# Dependence of the lattice parameter b of TiO2 (Pbcn) on share of Ti replaced by Ga

For TiO2 (Pbcn), the share of Ti replaced by Ga is sought that gives a lattice parameter b of 5.526 Å to within 0.004 Å. Each setting is evaluated with r2SCAN in the unnamed code. Because the runs were restricted to 0, 6.25, 12.5 and 25 %, intermediate settings are not considered here.

A first calculation is made at 25 % and gives 5.586 Å.

Because the opening run at the extreme end of the range already produced a value above the target, the search could move in one direction only. At 6.25 % the result was 5.515 Å.

Between 6.25 % and 25 % the value passes the target, so the calculation continues at 12.5 %, giving 5.527 Å.

Since the target of 5.526 Å is met within the tolerance, the search stops here.

By interpolation between the runs, the value of exactly 5.526 Å corresponds to about 11.98 %.

All calculations made in the course of the search appear in the following table, in chronological order.

\begin{tabular}{lr}
\hline
share replaced (\%) & b (Å) \\
\hline
25 & 5.586 \\
6.25 & 5.515 \\
12.5 & 5.527 \\
\hline
\end{tabular}